# Tuning the minimum direct gap of ZrO2 (P4_2/nmc) by strain along [110] under uniaxial stress

This section finds, by PBEsol calculations in VASP, the strain along [110] under uniaxial stress at which the minimum direct gap of ZrO2 (P4_2/nmc) comes within 0.01 eV of 3.82 eV. Calculations are available only at 0, +1, +2 and +3 %.

Starting at 0 %, the value obtained is 4.09 eV. The value from the first run, taken at the outermost setting, was too high. This left one side of the range open, and +1 % was tried next, with the result 4.01 eV. By a linear estimate from the two latest runs, the target lies at about +3.4 %. The run is made at +3 %, the nearest possible setting, and gives 3.82 eV. This satisfies the tolerance for the target value 3.82 eV, and the search ends after three runs.